### Screening crystals that contain nitrogen for a target band gap

To find which of 12 crystals that contain nitrogen has a band gap of 1.467 eV within 0.100 eV, candidates are calculated one at a time with AM05 in VASP 6.6.1. Structural relaxation was done beforehand with PBE, a different method from that of the calculations themselves.

The candidates and their known mean atomic mass are as follows:

```
candidate             mean atomic mass (u)
NbVCN (P3m1)                         42.47
Zr2HfN3 (P-3m1)                      67.16
YScInN3 (P3m1)                       48.45
TaNb3N4 (Pm)                         64.46
ScGaN2 (P3m1)                        35.67
AlGa2N3 (Cm)                         34.74
YAl4N5 (Immm)                        26.69
HfVN2 (P-3m1)                        64.36
Lu2Si3N4O3 (P-42_1m)                 44.85
ScAlGa4N6 (Cm)                       36.24
Sc4GaN5 (R-3m)                       31.96
Si5GeN8 (Pm)                         23.22
```

In earlier results for crystals that contain nitrogen, mean atomic mass and band gap have mostly moved in opposite directions, a higher mean atomic mass going with a smaller band gap. This helps decide which candidate to try. The search starts with HfVN2, whose band gap comes out as 0.000 eV. Too low, so YScInN3 is tried next, with a lower mean atomic mass of 48.45 u. Its result is 1.123 eV. Joining the last two results with a straight line points to a mean atomic mass of roughly 43.58 u. Of those left, NbVCN, at 42.47 u, is nearest. It gives 0.000 eV. With NbVCN, the value moved the wrong way despite the rule of thumb, showing that the mean atomic mass alone does not decide the outcome. The search continues from here. Since the value is too low, the search turns to a lower mean atomic mass, choosing YAl4N5 (26.69 u). It gives 1.488 eV. YAl4N5 meets the target with 1.488 eV. The search took four runs.